For La2ZnP2Te (P-6m2), find the biaxial strain in the (0001) plane that gives a volume per atom of 34.431 Å³, to within 0.050 Å³. You compute each setting with PET-MAD-S 1.6 in UPET 0.3.1. Only the settings -0.75, 0, +0.75 and +1.5 % are available for runs.

The first run, at +0.75 %, gives 34.098 Å³.

The current value is too low. From physics we know that stretching a crystal usually gives it more volume, so +1.5 % is the sensible next choice. It yields 34.440 Å³. The value is within the tolerance, and the search ends after two runs.